Which of 11 crystals of 5 elements had an effective hole mass of 0.155 mₑ, within 0.020 mₑ? To find out, we calculated the effective hole mass of one candidate at a time, using r2SCAN in VASP 6.6.1. The following table shows the band gap for each candidate, taken from earlier calculations.

```
candidate,band gap (eV)
Cs2CdPbBrCl5 (Pmmm),1.7
Cs2BaSnBr2Cl4 (I4/mmm),3.6
YScAlInN4 (Cm),1.9
AlGaIn4As3P3 (Cm),0.8
Al2Ga2SbAs2P (Aem2),1.0
CsSnIBrCl (Pmm2),0.7
Al8Ga2Sb5AsP4 (C2),1.1
AlGa2Cd3As3Se3 (Cm),1.0
Be2SiGeAs3P (P1),0.9
Al5InSbAs3P2 (P1),1.7
Al3InCu2Au2Te8 (C2),0.9
```

Our choice was guided by earlier results for crystals of 5 elements. In those, a larger band gap had mostly come with a larger effective hole mass.

Our first calculation was for Al5InSbAs3P2, which gave 0.317 mₑ.

Too high. We moved to a crystal with a smaller band gap and chose Al2Ga2SbAs2P, at 1.0 eV. Its result was 0.207 mₑ.

A straight line through the last two results gave about 0.7 eV for the band gap we needed. The closest candidate still available was CsSnIBrCl, at 0.7 eV, and it gave 0.107 mₑ.

A straight line through the last two results put the target at a band gap of about 0.8 eV. Of the candidates left, AlGaIn4As3P3 came nearest (0.8 eV), and it gave 0.157 mₑ.

The value lay within the tolerance, so this crystal was the one, and the search was complete after four runs.